# Screening crystals that contain lithium by formation energy

Among 12 crystals that contain lithium, one with a formation energy of −0.38 eV/atom is sought. The tolerance is 0.08 eV/atom. Candidates are calculated one after the other with SevenNet-l3i5 in SevenNet. The volume per atom of every candidate is known from earlier calculations. It is listed below.

| candidate | volume per atom (Å³) |
|---|---|
| Li3PSe2S2 (P-42_1m) | 21.8 |
| CaLi2ZrS4 (Pc) | 19.9 |
| Na2LiBiO4 (P-6m2) | 14.0 |
| Li4Fe3MoP4 (Amm2) | 14.2 |
| LiBi (P4/mmm) | 24.2 |
| Li2P3 (C2/m) | 19.0 |
| Li2CdGeO4 (C2/m) | 10.8 |
| Li2F3 (R-3c) | 9.9 |
| NaLi2F3 (Immm) | 10.1 |
| LiScTaS4 (P2/m) | 19.4 |
| LiTi2SbS6 (R3) | 20.1 |
| LiIn (Fd-3m) | 20.5 |

Among crystals that contain lithium, a larger volume per atom mostly goes with a higher formation energy. Earlier results show this. The choice of candidate follows from it.

The first candidate is Li4Fe3MoP4. Its formation energy comes out at −0.63 eV/atom.

Too low. The next pick is LiScTaS4, whose volume per atom is larger, at 19.4 Å³. The result is −1.39 eV/atom.

Against the rule of thumb, LiScTaS4 moved the value away from the target. The volume per atom does not settle everything. The search carries on. To bring the value up toward the target, we try LiBi, with a larger volume per atom of 24.2 Å³. The result is −0.37 eV/atom.

The match is found. The search ends here, after three runs.